At what biaxial strain in its plane does the mean nearest-neighbour distance of AlPN2 (single layer) come to 1.733 Å, within 0.001 Å? To find out, calculations were run with PBE in GPAW. Calculations are available only at the settings -0.8, 0, +0.8 and +1.6 %.

The first run, at 0 %, gives 1.724 Å.

It is established that stretching a crystal usually moves its atoms apart. Since the value so far is too low, the search moved to +0.8 %, where the calculation gave 1.732 Å.

Since this value is within the tolerance of the target value, no further runs are needed.